In this example, the question is which of 15 crystals that contain oxygen has a band gap of 1.8 eV, within 0.2 eV. We calculate the band gap for one candidate at a time, using PBE in CP2K 2026.2. Before we start, let's look at the mean nearest-neighbour distance of each candidate, as found in earlier calculations.

```json
[
  {"candidate": "La4Y2O9", "structure": "C2/m", "mean nearest-neighbour distance (Å)": 2.343},
  {"candidate": "Ba2TiPbO6", "structure": "P4/mmm", "mean nearest-neighbour distance (Å)": 2.215},
  {"candidate": "Y4Sb2O", "structure": "I4/mmm", "mean nearest-neighbour distance (Å)": 2.725},
  {"candidate": "LiNiBrO6", "structure": "P312", "mean nearest-neighbour distance (Å)": 1.900},
  {"candidate": "Al2GeSnO6", "structure": "R3", "mean nearest-neighbour distance (Å)": 1.956},
  {"candidate": "MgZnGe2O6", "structure": "Cm", "mean nearest-neighbour distance (Å)": 1.830},
  {"candidate": "ZrO2", "structure": "Pbcn", "mean nearest-neighbour distance (Å)": 2.089},
  {"candidate": "RhIrO4", "structure": "Cmmm", "mean nearest-neighbour distance (Å)": 1.965},
  {"candidate": "BaBiO3", "structure": "Fm-3m", "mean nearest-neighbour distance (Å)": 2.381},
  {"candidate": "TiTaPb2O6", "structure": "P4/mmm", "mean nearest-neighbour distance (Å)": 2.153},
  {"candidate": "Li2NbVO6", "structure": "R3", "mean nearest-neighbour distance (Å)": 1.858},
  {"candidate": "LaHO2", "structure": "P2_1/m", "mean nearest-neighbour distance (Å)": 1.698},
  {"candidate": "Al3InO6", "structure": "Cm", "mean nearest-neighbour distance (Å)": 1.873},
  {"candidate": "Ba2NbFeO6", "structure": "P4/mmm", "mean nearest-neighbour distance (Å)": 2.173},
  {"candidate": "Hf4TiO10", "structure": "C2/m", "mean nearest-neighbour distance (Å)": 2.141}
]
```

Since earlier results for crystals that contain oxygen show that a larger mean nearest-neighbour distance mostly comes with a smaller band gap, the mean nearest-neighbour distance gives us a hint about where to look. The first candidate is ZrO2, and its band gap comes out as 3.7 eV. The value lies above the target. A crystal with a larger mean nearest-neighbour distance is therefore next: BaBiO3, whose mean nearest-neighbour distance is 2.381 Å. It gives 0.0 eV. Using a straight line through the two latest results, the estimate is a mean nearest-neighbour distance of about 2.239 Å. Of the candidates left, Ba2TiPbO6 (2.215 Å) is closest, and its result is 0.0 eV. This is too low, so a crystal with a smaller mean nearest-neighbour distance is taken next: Hf4TiO10, with 2.141 Å. It gives 1.9 eV. This crystal matches the target, which ends the search after four runs.